**Identification of a crystal with the required band gap among crystals that contain aluminium**

Which of 11 crystals that contain aluminium has a band gap of 0.64 eV, within 0.06 eV? Candidates are calculated one after another with LDA in GPAW 26.7.0 with local orbitals. Prior to these calculations, the structures had been relaxed with r2SCAN.

The candidates are listed with their known mean atomic mass.

| candidate | structure | mean atomic mass (u) |
|---|---|---|
| Nb6AlGa | Pm-3 | 81.77 |
| AlGa2P3 | P3m1 | 43.23 |
| GaAlAs2 | I-42d | 61.64 |
| Al2Pd | antifluorite | 53.46 |
| Al2Ga5InSb2P6 | Fmm2 | 59.17 |
| ZnAlSbS | R3m | 61.55 |
| Sc3Al2InN6 | Amm2 | 32.31 |
| MgAl2AgAu2 | P-3m1 | 96.68 |
| CaAlSbS | R3m | 55.22 |
| Sc3Al2GaN6 | Amm2 | 28.55 |
| AlGa2As3 | P3m1 | 65.20 |

Among crystals that contain aluminium, a higher mean atomic mass has mostly been found together with a smaller band gap in earlier calculations, and the search is guided accordingly. The first candidate is CaAlSbS, with a band gap of 1.35 eV. The result is too high. Nb6AlGa, whose mean atomic mass is higher at 81.77 u, follows and gives 0.00 eV. A linear estimate from the last two results places the target near a mean atomic mass of 69.18 u. The closest remaining candidate, AlGa2As3 at 65.20 u, yields 0.62 eV. The search among the crystals ends here, since this one fulfils the condition.